Which of 13 crystals of four elements has a maximum zone-centre phonon frequency without LO shift of 694 cm⁻¹, within 20 cm⁻¹? The maximum zone-centre phonon frequency without LO shift is calculated for one candidate at a time, with SevenNet-0 in SevenNet 0.13.0. We start from earlier calculations. They give the following mean nearest-neighbour distance for the candidates.

| candidate | mean nearest-neighbour distance (Å) |
|---|---|
| La2AlBiO6 (C2/m) | 2.088 |
| Al6SbAs2P3 (C2) | 2.423 |
| BaY2CuO5 (Immm) | 2.248 |
| Ti2AlCuO6 (P4/mmm) | 2.048 |
| CaMgAsCl (Pmm2) | 2.631 |
| GaIn2BiSe6 (R3) | 2.688 |
| VSn3TeS7 (R3m) | 2.512 |
| Na2CuAuO4 (Amm2) | 2.010 |
| La4PClO4 (C2/m) | 2.528 |
| PdPtSiGe (Pmc2_1) | 2.461 |
| NaNb2AgO6 (R3) | 2.016 |
| HfNbCo2Si2 (Pmc2_1) | 2.432 |
| TaAlSn2O6 (Fm-3m) | 2.108 |

A rule from earlier results applies to crystals of four elements. Those with a larger mean nearest-neighbour distance mostly have a lower maximum zone-centre phonon frequency without LO shift. So the mean nearest-neighbour distance guides the choice.

The first candidate is NaNb2AgO6. Its maximum zone-centre phonon frequency without LO shift comes out at 858 cm⁻¹. Too high. We move to a larger mean nearest-neighbour distance and pick BaY2CuO5 (2.248 Å). The result is 706 cm⁻¹. Close enough. This is the crystal with a result near 694 cm⁻¹, and no more candidates are needed.